## Finding the strain along [001] under uniaxial stress that gives NaLiTaNbO6 (C2) a chosen volume per atom

The aim is to find the strain along [001] under uniaxial stress at which NaLiTaNbO6 (C2) has a volume per atom of 12.942 Å³, within 0.008 Å³. The runs use PET-OMAD-S in UPET. Calculations are available only at -1.5, -1, -0.5 and 0 %.

The first run is made at -1.5 %. The result is 12.780 Å³. So far the value was too low. The search moved to -0.5 % because stretching a crystal usually gives it more volume. This run gave 12.888 Å³. By a linear estimate, the target lies at about 0.00 %. The run is made at 0 %, the nearest possible setting. It yields 12.938 Å³. The result lies within the tolerance. No further runs were needed.